Goal: a band gap of 3.830 eV, within 0.100 eV, among 10 crystals that contain zinc. Candidates are run singly with HSE06@PBE in GPAW. Geometries come from an earlier relaxation with PBEsol. Known mean atomic mass for all candidates is listed below.

```
candidate,structure,mean atomic mass (u)
ZnCdGeO4,Pmc2_1,44.92
Zn2Al3GaO8,Cm,29.24
MgZnO2,P-3m1,30.42
Zn4SiGeO8,P3m1,35.02
Zn2GeSnP4,I-4,55.75
Mg2Zn3CdO6,P31m,37.76
MgZnSiGeO6,R3,28.64
SrCa3Zn2N4,Amm2,39.46
ZnO,rock salt,40.69
MgZn2SeS2,I-4m2,49.69
```

Earlier results for crystals that contain zinc show that those with a higher mean atomic mass mostly have a smaller band gap. This guides the choice of the next candidate.

ZnO is calculated first and gives 2.739 eV. To raise the value, MgZnO2 (mean atomic mass 30.42 u, so lower) is tried: 3.754 eV. This is close enough to 3.830 eV. The crystal sought has been found after two runs.